This search runs through 10 crystals that contain tellurium, one calculation at a time, until one has a band gap of 3.890 eV, within 0.070 eV. All calculations use PBE0 in VASP 6.6.1. The atomic positions and cell shapes come from an earlier relaxation with r2SCAN, a different method from the one used for the values themselves.

The mean atomic mass of every candidate is already known and is listed in the table below.

```
candidate           mean atomic mass (u)
MgCdTeSe (Pmm2)                       86
GaIn3Te4 (Cmcm)                      116
MgSn2PbTe4 (P2/m)                    122
MgHgTeSe (Pmm2)                      108
GaTlTe2 (I4/mcm)                     132
Pb4Te2SeS (P3m1)                     149
Mg2TeSe (I-42d)                       64
Hf2Sn2TeSe4S3 (P1)                    95
HgTe (zinc blende)                   164
Cd2PbTe2Se (Cm)                      128
```

For crystals that contain tellurium, earlier results suggest a useful rule: where the mean atomic mass is higher, the band gap is mostly smaller. This helps decide which candidate to try. The calculation for GaTlTe2, the first candidate, gives 1.682 eV. This is too low, so the next candidate should have a lower mean atomic mass: Mg2TeSe, with 64 u. It gives 3.843 eV. This is close enough to the target of 3.890 eV, so this crystal is the one the search was looking for, found after two runs.